This section searches for the biaxial strain in the (001) plane that brings the volume per atom of KAlRu2O6 (Imm2) to 10.33 Å³, to within 0.01 Å³, using LDA calculations in SIESTA. For this question the available settings are -1, -0.5, 0, +0.5 and +1 %. No other values can be computed.

The search starts at 0 %, with a result of 10.38 Å³. It is known that stretching a crystal usually gives it more volume. As the value obtained so far is too high, the search moves to -1 %, and the result there is 10.27 Å³. A straight line through the last two runs reaches the target at about -0.45 %. The nearest available setting is -0.5 %, which gives 10.33 Å³. This meets the target of 10.33 Å³ within the tolerance, and no further runs are needed.